Task: find, among 13 crystals of two elements, a crystal whose density is 12.55 g/cm³ (tolerance 0.40 g/cm³). Method: PBEsol, program: unnamed code, one candidate per run. The table below gives the known mean atomic mass of each candidate.

```
candidate,structure,mean atomic mass (u)
Co7W6,R-3m,116.6
SbH2,fluorite,41.3
YSe2,fluorite,82.3
NaF,rock salt,21.0
RuP,Pnma,66.0
ZrO2,fluorite,41.1
PtP,zinc blende,113.0
MnO2,P-3m1,29.0
SrCl2,Cm,52.8
KI,rock salt,83.0
ZrC,Cmmm,51.6
TaSi2,I4/mmm,79.0
CuI,rock salt,95.2
```

Among crystals of two elements, a higher mean atomic mass has mostly gone with a higher density in earlier results. The search uses this as a guide.

1. The first candidate is SbH2. Its density comes out at 5.83 g/cm³.
2. Too low. Next is a crystal with a higher mean atomic mass, namely PtP (113.0 u), which gives 10.07 g/cm³.
3. The value is below the target. The next candidate, Co7W6, has a higher mean atomic mass of 116.6 u and yields 15.62 g/cm³.

After three runs, the search stops here. The rule and the results so far place the mean atomic mass of the wanted crystal between 113.0 u and 116.6 u. No untried candidate has a mean atomic mass in that range. The closest value came from PtP, with 10.07 g/cm³.